Biaxial strain in the (0001) plane as a control on the mean nearest-neighbour distance of Mn5Si3 (P6_3/mcm)

Calculations with PBEsol in VASP are used to determine the biaxial strain in the (0001) plane at which Mn5Si3 (P6_3/mcm) has a mean nearest-neighbour distance of 2.247 Å, to within 0.003 Å. It should be kept in mind that the calculations were restricted to -3, -1.5, 0, +1.5 and +3 %.

Starting at 0 %, the result is 2.281 Å.

The current value is too high, and the physics offers a clear guide here: stretching a crystal usually moves its atoms apart. Following this, the search turns to -3 %, where the value is 2.248 Å.

This meets the target of 2.247 Å within the tolerance, which concludes the search after two runs.